**Looking among crystals that contain selenium for a given mean nearest-neighbour distance**

I look among 15 crystals that contain selenium for one with a mean nearest-neighbour distance of 2.467 Å, to within 0.020 Å. Each candidate is calculated in turn with PBE in CP2K 2026.2. I already have the mean atomic mass for each of them:

| candidate | structure | mean atomic mass (u) |
|---|---|---|
| TlBiSeS | P4/mmm | 131.10 |
| Sr2SeS | P4/mmm | 71.57 |
| Ta2Se8I | I422 | 101.87 |
| Zr3HfSe8 | P-42m | 90.33 |
| Hg7Te5Se2 | R3m | 157.15 |
| FeSe | rock salt | 67.41 |
| HgPb2Se3 | Immm | 141.98 |
| CuSe2 | Pnnm | 73.83 |
| GeSnSeS3 | Ima2 | 61.08 |
| GeSnTeSe | Cm | 99.48 |
| ZrHfSe4 | P-4m2 | 97.60 |
| ZnW6SiSe6 | P-6 | 119.31 |
| CdSnTeSe | C2 | 109.42 |
| Zr3HfSe8 | P1 | 90.33 |
| ZrSeO | P4/nmm | 62.06 |

Among crystals that contain selenium, a higher mean atomic mass has mostly gone with a larger mean nearest-neighbour distance in earlier results, so I let the mean atomic mass guide my choice.

I start with Hg7Te5Se2: 2.819 Å.

The result is too high. Next is Ta2Se8I, with a mean atomic mass of 101.87 u, which is lower. It gives 2.556 Å.

Too high, so next a crystal with a lower mean atomic mass: Zr3HfSe8 (P-42m), at 90.33 u. It gives 2.691 Å.

Zr3HfSe8 (P-42m) does not follow the guide: its result is further off. So mean atomic mass is not the only thing that matters, and I continue. Since the value is too high, I pick ZrSeO, whose mean atomic mass is lower at 62.06 u. Result: 2.449 Å.

That is the one. I stop here.